Locating a given maximum zone-centre phonon frequency without LO shift among crystals that contain iodine

Among 12 crystals that contain iodine, a crystal with a maximum zone-centre phonon frequency without LO shift of 566.55 cm⁻¹, to within 30.00 cm⁻¹, was sought. Candidates were calculated one after another with MACE-MPA-0+D3(BJ), using MACE 0.3.16.

The table below gives the volume per atom of every candidate, as known from previous calculations.

```
candidate         structure  volume per atom (Å³)
CuI                wurtzite                 26.61
Sb2IBrO2               P4mm                 21.50
BiSbI6                   R3                 40.83
Cs2RbI3              I4/mmm                 53.33
AgIO4                 I-42m                 16.38
MgZnI4                 P2/m                 32.50
RbPbI3     cubic perovskite                 49.99
In2IBrO2               P4mm                 20.69
Sb2SeSI2             Pmc2_1                 30.96
Zn2AsI                 P3m1                 27.69
AgAuI2O8                R3m                 32.65
La2HSe2I               Pmm2                 27.55
```

The choice of candidates was guided by earlier results for crystals that contain iodine, in which the maximum zone-centre phonon frequency without LO shift was mostly lower where the volume per atom was larger.

The first calculation, for RbPbI3, yielded 78.26 cm⁻¹. The value lay below the target, so the search moved to a smaller volume per atom. For AgAuI2O8, with 32.65 Å³, the calculation gave 757.47 cm⁻¹. A straight line through the last two results put the target at a volume per atom of about 37.52 Å³. Of the candidates left, BiSbI6 came nearest, at 40.83 Å³, and it gave 159.03 cm⁻¹. After three runs, the search was closed without a result. The rule that guided it, applied to the values already obtained, called for a volume per atom between 32.65 Å³ and 40.83 Å³. No candidate that remained untried fell within these bounds, and the nearest value found was 757.47 cm⁻¹, for AgAuI2O8.